The aim is to find, among 16 antimony-doped crystals, a crystal whose change in volume per atom is within 0.30 % of 1.20 %. Each candidate is calculated in turn with SevenNet-0 in SevenNet 0.13.0. The distance to the site's neighbours of each candidate, known from earlier calculations, is listed below.

```json
[
  {"candidate": "PbTe", "crystal structure": "rock salt", "defect": "Sb-doped, cell of 32 atoms", "mean distance to neighbours (Å)": 3.234},
  {"candidate": "YRu2Si2", "crystal structure": "I4/mmm", "defect": "Sb-doped, cell of 25 atoms", "mean distance to neighbours (Å)": 2.603},
  {"candidate": "CaCuO2", "crystal structure": "P4/mmm", "defect": "Sb-doped, cell of 32 atoms", "mean distance to neighbours (Å)": 2.527},
  {"candidate": "HgZnTe2", "crystal structure": "P3m1", "defect": "Sb-doped, cell of 36 atoms", "mean distance to neighbours (Å)": 2.682},
  {"candidate": "MgCdTe2", "crystal structure": "P-4m2", "defect": "Sb-doped, cell of 32 atoms", "mean distance to neighbours (Å)": 2.780},
  {"candidate": "MgO", "crystal structure": "rock salt", "defect": "Sb-doped, cell of 32 atoms", "mean distance to neighbours (Å)": 2.319},
  {"candidate": "Mg2SnPb3S6", "crystal structure": "P3m1", "defect": "Sb-doped, cell of 36 atoms", "mean distance to neighbours (Å)": 3.081},
  {"candidate": "Mg2HgSeS2", "crystal structure": "P3m1", "defect": "Sb-doped, cell of 24 atoms", "mean distance to neighbours (Å)": 2.733},
  {"candidate": "Cd6Se5S", "crystal structure": "R3", "defect": "Sb-doped, cell of 24 atoms", "mean distance to neighbours (Å)": 2.812},
  {"candidate": "MgTi2MnO6", "crystal structure": "R3", "defect": "Sb-doped, cell of 40 atoms", "mean distance to neighbours (Å)": 2.033},
  {"candidate": "SiO2", "crystal structure": "C2/c", "defect": "Sb-doped, cell of 24 atoms", "mean distance to neighbours (Å)": 2.000},
  {"candidate": "AgBiTe2", "crystal structure": "R-3m", "defect": "Sb-doped, cell of 28 atoms", "mean distance to neighbours (Å)": 3.049},
  {"candidate": "SiGe2C", "crystal structure": "R3m", "defect": "Sb-doped, cell of 28 atoms", "mean distance to neighbours (Å)": 2.239},
  {"candidate": "GePb", "crystal structure": "zinc blende", "defect": "Sb-doped, cell of 32 atoms", "mean distance to neighbours (Å)": 2.992},
  {"candidate": "MgZn2HgS4", "crystal structure": "P3m1", "defect": "Sb-doped, cell of 32 atoms", "mean distance to neighbours (Å)": 2.670},
  {"candidate": "InMo3Se3", "crystal structure": "P6_3/m", "defect": "Sb-doped, cell of 28 atoms", "mean distance to neighbours (Å)": 2.837}
]
```

Earlier results for antimony-doped crystals show that those with a larger distance to the site's neighbours mostly have a smaller change in volume per atom, which guides the choice.

For the first candidate, Sb-doped SiO2, the change in volume per atom is 8.11 %.

Since the result is too high, we turn to a larger distance to the site's neighbours and take Sb-doped AgBiTe2 (3.049 Å). It gives -0.26 %.

A straight line through the last two results puts the target at a distance to the site's neighbours of about 2.866 Å. Of those left, Sb-doped InMo3Se3 (2.837 Å) comes nearest and gives 1.33 %.

It is thus the crystal sought, identified after three runs.